The question is which isotropic strain brings the volume per atom of Al (fcc) to 15.22 Å³, within 0.05 Å³. Calculations with r2SCAN in the unnamed code answer it. Runs are possible only at -2, -1.5, -0.5 and 0 %.

The search starts at 0 %. The result is 15.92 Å³. So far the result is too high. Since a stretched lattice has more volume per atom, the next setting is −0.5 %. It gave 15.69 Å³.

The linear estimate from the last two runs is about −1.52 %. The closest setting on offer is −1.5 %. The result is 15.22 Å³. This meets the target of 15.22 Å³ within the tolerance. The search stops after three runs.